Which strain along [11-20] under uniaxial stress gives AlAs (wurtzite) a volume per atom of 22.36 Å³, within 0.02 Å³? To find out, we ran r2SCAN+D4 calculations in VASP 6.6.1 at several settings. The available settings for this search are -3.6, -2.4, -1.2 and 0 %, so the answer has to be taken from these alone.

The first run, at 0 %, gives 22.65 Å³.

With the value too high, the choice of the next setting follows from the fact that stretching a crystal usually gives it more volume. Accordingly, -1.2 % is tried next, and it yields 22.50 Å³.

Based on a linear estimate through the last two runs, the target should lie at about -2.3 %. At -2.4 %, the nearest available setting, the result is 22.36 Å³.

This is within the tolerance of the target, so the search ends here.